The question addressed here is at which biaxial strain in the (001) plane the strain normal to the plane of LiMg14BiO16 (P4/mmm) comes to -1.23 % within 0.10 %. Calculations with PBEsol in VASP provide the answer. Calculations are available only at the settings -2, -1, +1 and +2 %.

Starting at -2 %, the calculation returns 1.39 %. It is known that a crystal that is stretched in a plane usually gets thinner across it. As the result so far is too high, the search moves to -1 %, where the value is 0.67 %. A linear estimate from the last two results places the target near +1.6 %. The closest setting available, +2 %, yields -1.23 %. After three runs, the search ends at +2 %, where the value of -1.23 % meets the target.